**Matching a required change in volume per atom within sulfur-doped crystals**

Sought: one of 12 sulfur-doped crystals with a change in volume per atom of 5.24 %, within 0.20 %. Candidates are calculated one at a time with PBE in the unnamed code.

Values of the distance to the site's neighbours, taken from earlier calculations, are listed for all candidates.

```
candidate	crystal structure	defect	mean distance to neighbours (Å)
Au2PbP2	Cmcm	S-doped, cell of 30 atoms	2.368
GaInAsP	R3m	S-doped, cell of 28 atoms	2.605
Al2PN	C222	S-doped, +0.8% biaxial strain in the (110) plane, cell of 32 atoms	2.355
GaAlP2	R3m	S-doped, cell of 28 atoms	2.469
Si2GeN4	Imma	S-doped, cell of 28 atoms	2.235
HfN	rock salt	S-doped, cell of 54 atoms	2.449
AlN	wurtzite	S-doped, cell of 48 atoms	2.254
Sc5In2N7	C2/m	S-doped, cell of 28 atoms	2.460
Ge3N4	Fd-3m	S-doped, cell of 28 atoms	2.339
MnNiP	P-62m	S-doped, cell of 27 atoms	2.435
Si5Ge4Sn	Imm2	S-doped, cell of 50 atoms	2.545
GeSb2Te4	R3m	S-doped, cell of 28 atoms	2.700
```

The choice is guided by earlier results for sulfur-doped crystals: a larger distance to the site's neighbours usually comes with a smaller change in volume per atom.

S-doped Sc5In2N7 is calculated first and gives 3.61 %. The result lies below the target, so S-doped Al2PN is tried next, as its distance to the site's neighbours is smaller (2.355 Å). It gives -0.35 %. S-doped Al2PN gives a result further from the target, contrary to the rule of thumb. So more than distance to the site's neighbours matters. With the result below the target, we try S-doped Si2GeN4, whose distance to the site's neighbours of 2.235 Å is smaller. Its result is 5.25 %. With 5.25 %, S-doped Si2GeN4 meets the target.